## Finding the biaxial strain in the (001) plane that gives AlInAs2 (P-4m2) a chosen minimum direct gap

We want to find the biaxial strain in the (001) plane at which AlInAs2 (P-4m2) has a minimum direct gap of 0.933 eV, with a tolerance of 0.007 eV. To do this, we run G0W0@PBE calculations in ABINIT at several settings. Before these calculations, the structures had been relaxed with another method, PBE. Keep in mind that the search is limited to the settings 0, +1, +2 and +3 %, because runs can only be carried out at these.

Our first calculation is at +3 %. The result is 0.791 eV. We started at the edge of the range of settings. That result was too low, which left only the settings on one side as candidates. Of these, +2 % came next, with a result of 0.842 eV. From a linear estimate based on the last two runs, about +0.2 % should reach the target. The closest setting available is 0 %, giving 0.933 eV. This meets the target within the tolerance, and the search stops here. All together, three runs were made.